The task is to find, among 8 films with (10-11) faces that contain titanium, one whose surface energy equals 2.2 J/m² within 0.1 J/m². Calculations with r2SCAN in the unnamed code are done one candidate at a time. Each candidate's mean nearest-neighbour distance is available from earlier calculations. These values appear in the table that follows.

```
candidate,crystal structure,film,mean nearest-neighbour distance (Å)
Ti6NO(10-11),P-31c,8.0 Å,2.04
Ti3Sn(10-11),P6_3/mmc,10.3 Å,2.76
TiB2(10-11),P6/mmm,10.1 Å,1.92
TiZnO3(10-11),R-3,8.4 Å,1.86
Ti2O(10-11),CdI2 type,11.4 Å,2.09
TiNiO3(10-11),R-3,8.4 Å,1.86
Ti(10-11),P6/mmm,6.8 Å,2.66
TiFeO3(10-11),R-3,8.3 Å,1.87
```

The choice is guided by a trend. For films with (10-11) faces that contain titanium, those with a larger mean nearest-neighbour distance mostly show a higher surface energy. The first candidate is Ti2O(10-11). Its surface energy comes out as 1.8 J/m². The result lies below the target. We therefore turn to a crystal with a larger mean nearest-neighbour distance: Ti(10-11), at 2.66 Å. Its value is 2.2 J/m². With this result the target is met. The search ends here.